### Searching crystals that contain silicon for a crystal with a wanted band gap

We search 11 crystals that contain silicon for one with a band gap of 4.957 eV (to within 0.300 eV), calculating candidates one by one with HSE06@PBE in GPAW. The geometries used here come from earlier relaxations with PBEsol.

For all candidates, the mean atomic mass is known in advance:

| candidate | mean atomic mass (u) |
|---|---|
| Si5GeN8 (R-3m) | 23.2 |
| Si3Ge (P3m1) | 39.2 |
| SiO2 (R32) | 20.0 |
| Si3N4 (P6_3/m) | 20.0 |
| SiO2 (Cc) | 20.0 |
| Na2ZnSiO4 (C222_1) | 25.4 |
| SiSn3O8 (P2) | 42.7 |
| HfSi2PbO8 (I-4m2) | 47.5 |
| SiGe3O8 (P2) | 31.2 |
| SiGe (Ama2) | 50.4 |
| ZrSiO4 (P2_12_12) | 30.6 |

Among crystals that contain silicon, a higher mean atomic mass has mostly gone with a smaller band gap in earlier results. We use this to pick candidates.

Starting with SiO2 (Cc), we obtain a band gap of 7.424 eV. To bring the value down, the search moves to a higher mean atomic mass and takes ZrSiO4 (30.6 u), which gives 5.085 eV. This crystal is the one we were looking for, and the search ends here after two runs.